# Dependence of the mean nearest-neighbour distance of SnS (Cmcm) on the strain along [010] under uniaxial stress

To determine the strain along [010] under uniaxial stress at which SnS (Cmcm) attains a mean nearest-neighbour distance of 2.5703 Å, within 0.0007 Å, a series of r2SCAN+rVV10 calculations was carried out in VASP. Only the settings -1.6, -0.8, 0, +0.8 and +1.6 % can be examined, as the runs are restricted to these values.

At 0 %, the initial run yields 2.5750 Å.
It is known that stretching a crystal usually moves its atoms apart. As the result so far was too high, the search continued with -0.8 %, yielding 2.5719 Å.
The last step went in the right direction but not far enough, so the next calculation is made further on, at -1.6 %. It gives 2.5684 Å.
Although the target of 2.5703 Å lies between the values obtained at the neighbouring settings -1.6 % and -0.8 %, neither value is within the tolerance, so the search found no setting. The nearest result, 2.5719 Å, belongs to -0.8 %, and interpolating along a straight line gives about -1.17 % as the point where the target would be reached.

In the table below, the runs described above appear in the sequence in which they were performed.

| strain (%) | mean nearest-neighbour distance (Å) |
|---|---|
| 0 | 2.5750 |
| -0.8 | 2.5719 |
| -1.6 | 2.5684 |